Here the search runs over crystals, not settings: 9 crystals with the wurtzite structure, each calculated in turn with r2SCAN+D4 in VASP 6.6.1, until one has a band gap of 1.29 eV within 0.09 eV. The structures themselves were relaxed with PBEsol, not with the method used for the values.

For guidance we use the mean atomic mass, which is known for all candidates:

| candidate | mean atomic mass (u) |
|---|---|
| GaN | 42 |
| CdO | 64 |
| HgSe | 140 |
| AgCl | 72 |
| MgO | 20 |
| HgTe | 164 |
| ZnSe | 72 |
| AuCl | 116 |
| CuCl | 49 |

We can use a trend from earlier results: in crystals with the wurtzite structure, a higher mean atomic mass usually comes with a smaller band gap.

The calculation for CdO, the first candidate, gives 0.15 eV. Too low. We pick a crystal with a lower mean atomic mass, MgO (20 u), and get 4.12 eV. From the last two results, a linear estimate gives a mean atomic mass of about 51 u. We take CuCl, the nearest remaining crystal at 49 u, and get 1.05 eV. The last two results give a linear estimate of about 47 u for the mean atomic mass. Of the remaining crystals, GaN, at 42 u, is nearest, and it gives 2.34 eV. Here the search finds nothing. Going by the results and by the rule that guided the search, the mean atomic mass of the wanted crystal should lie between 42 u and 49 u. No untried candidate has a mean atomic mass in that range. Of all results, the one for CuCl came closest, at 1.05 eV.